Searching over the pressure for a wanted band gap of MgZnO2 (P3m1)

Our goal is a band gap of 1.88 eV for MgZnO2 (P3m1), within 0.02 eV, and the setting we can change is the pressure. We find it by running LDA calculations in Quantum ESPRESSO 7.5. The crystal structures used here were relaxed beforehand with a different method, PBEsol. It helps to know from the start that runs are possible only at 0, 2.5, 5 and 10 GPa and at no setting in between.

Our first calculation is at 0 GPa, and the result is 1.75 eV.
With 5 GPa, the next run gives 1.84 eV. We chose this setting because the first run, made at one end of the range, gave a value that was too low, which leaves only the settings on one side.
The value moved toward the target without reaching it. The next run goes further, to 10 GPa, and gives 1.93 eV.
The search ends without a matching setting. The target of 1.88 eV lies between the results for 5 GPa and 10 GPa, which are neighbouring settings, but neither result is within the tolerance. The closer of the two is 5 GPa, with 1.84 eV. A straight line between the two results would reach the target at about 7.2 GPa.